We want to find the biaxial strain in the (0001) plane at which GeSb2S4 (R-3m) has an in-plane stress of -1.2 GPa, to within 0.1 GPa. The calculations use rVV10 in the unnamed code. Calculations can be done at -1, -0.5, +0.5 and +1 % and at no other settings.

Our first calculation is at +1 %, and it gives 1.0 GPa.

So far the result is too high. We know that more stretching needs more tensile stress. That points us to -0.5 %, and this run gives -0.6 GPa.

A linear estimate from the last two points puts the target near -1.06 %, so we run at -1 %, the closest setting, and get -1.2 GPa.

That is within the tolerance, so the search ends here after three runs.